### Screening of phosphorus-doped crystals for a target substitution energy

We searched 13 phosphorus-doped crystals for a crystal whose substitution energy equals 3.27 eV to within 0.10 eV, calculating one candidate at a time with r2SCAN in VASP 6.6.1. For each candidate, the change in volume per atom was already available from earlier calculations and is listed here.

| candidate | crystal structure | defect | change in volume (%) |
|---|---|---|---|
| Zr3HfCN3 | P3m1 | P-doped, cell of 32 atoms | 2.621 |
| Zr3TiN4 | P4/mmm | P-doped, cell of 32 atoms | 3.526 |
| TiNbC2 | R-3m | P-doped, cell of 28 atoms | 3.349 |
| CuAgS | Pnma | P-doped, cell of 24 atoms | 1.755 |
| Hg4Se3S | P3m1 | P-doped, cell of 32 atoms | -0.482 |
| Ca3CdO4 | Cmmm | P-doped, cell of 32 atoms | 4.835 |
| TiTaC2 | R-3m | P-doped, cell of 28 atoms | 3.340 |
| Ta2C | CdI2 type | P-doped, cell of 27 atoms | 2.700 |
| Si3Ge2 | Cm | P-doped, cell of 30 atoms | -0.608 |
| IrO2 | Pa-3 | P-doped, cell of 24 atoms | 3.745 |
| ScInSe2 | R3m | P-doped, cell of 28 atoms | -0.186 |
| HfMoCN | P3m1 | P-doped, cell of 36 atoms | 2.906 |
| ZrN | rock salt | P-doped, cell of 32 atoms | 3.310 |

Among phosphorus-doped crystals, earlier results showed that the substitution energy was mostly higher where the change in volume per atom was larger, and candidates were chosen accordingly.

Starting with P-doped Ca3CdO4, we obtained 7.23 eV. The result was too high, so a crystal with a smaller change in volume per atom was chosen next: P-doped CuAgS, with a change in volume per atom of 1.755 %. It gave 0.60 eV. From the last two results, a straight line indicated a change in volume per atom of about 2.995 %. Of the crystals not yet calculated, P-doped HfMoCN (2.906 %) was closest and gave 2.37 eV. According to a linear estimate, the target corresponded to a change in volume per atom of about 3.491 %. The next candidate was P-doped Zr3TiN4 (3.526 %), which gave 3.73 eV. The straight line through the previous two results reached the target at a change in volume per atom of about 3.316 %. Among those left, P-doped ZrN was nearest, at 3.310 %, and its result was 3.26 eV. This crystal met the requirement, and the search ended after five runs.